We search for the strain along [001] under uniaxial stress that brings the mean nearest-neighbour distance of CsPbBr3 (cubic perovskite) to 3.1141 Å ± 0.0030 Å, using PET-OMAD-S in UPET 0.3.1. Calculations are available only at -4.5, -3, -1.5 and 0 %.

At 0 %, the first calculation yields 3.1797 Å. The value so far is too high. Since stretching a crystal usually moves its atoms apart, the next run uses -3 %, which gives 3.1367 Å.

By a linear estimate, the target lies at about -4.6 %. The next run uses -4.5 %, the nearest available, and gives 3.1158 Å. The tolerance is met, and the search concludes.